Which of 9 crystals that contain selenium has a minimum direct gap of 2.19 eV, within 0.08 eV? The minimum direct gap is calculated with PBEsol+D3 in GPAW, one candidate at a time. The crystal structures were relaxed beforehand with PBE+D3(BJ). We already know the mean atomic mass of each candidate. The values are these:

```
candidate        mean atomic mass (u)
GaIn3Se4 (Cm)                    91.3
In2SeS (P-6m2)                   85.2
Sn3Se4S2 (Cm)                    81.8
Sb2TeSeS (R3m)                   96.4
In8Se5S3 (P3m1)                  88.1
GaInSe2 (P3m1)                   85.6
Al2SeS (P-6m2)                   41.2
Al8Se5S3 (P3m1)                  44.2
Ga2SeS (P-6m2)                   62.6
```

In crystals that contain selenium, as earlier results show, the minimum direct gap is mostly smaller where the mean atomic mass is higher. This points to which candidate to take. The first candidate is In2SeS, with a minimum direct gap of 0.34 eV. Since the value is too low, we choose Al2SeS, whose mean atomic mass is lower, at 41.2 u. Its result is 2.24 eV. This meets the target: Al2SeS gives 2.24 eV, close enough to 2.19 eV.